The question is which biaxial strain in the (0001) plane gives Cd2AsCl (P3m1) a mean nearest-neighbour distance of 2.625 Å, with a tolerance of 0.003 Å. PBE calculations in CP2K 2026.2 settle it. The choice is limited to -3.6, -2.4, -1.2 and 0 %, since calculations are possible at these settings and at no others.

The search begins at 0 %, with a result of 2.655 Å.

It is known that stretching a crystal usually moves its atoms apart. Because the current value is too high, the next run used -2.4 % and obtained 2.631 Å.

The step helped but fell short. Further on, at -3.6 %, the result is 2.615 Å.

No setting reaches the target. The neighbouring settings -3.6 % and -2.4 % bracket 2.625 Å, but neither result is within the tolerance. The closer one is -2.4 %, at 2.631 Å, and a straight line between the two results would reach the target at about -2.8 %.